Locating the pressure that sets the density of Cu2O (Pn-3m)

Calculations with PBEsol in VASP 6.6.1 were used to find the pressure at which Cu2O (Pn-3m) has a density of 6.609 g/cm³, within 0.030 g/cm³. Runs can be performed at 0, 4, 8 and 16 GPa, and at no other setting.

The starting point was 0 GPa, which gave 6.269 g/cm³. So far the result is too low. It is known that pressure raises the density. The search therefore moves to 4 GPa. There the value is 6.451 g/cm³.

A straight line through the last two runs reaches the target at about 7.5 GPa. The nearest available setting is 8 GPa, which gave 6.618 g/cm³. This lies within the tolerance of the target value. No further runs are needed.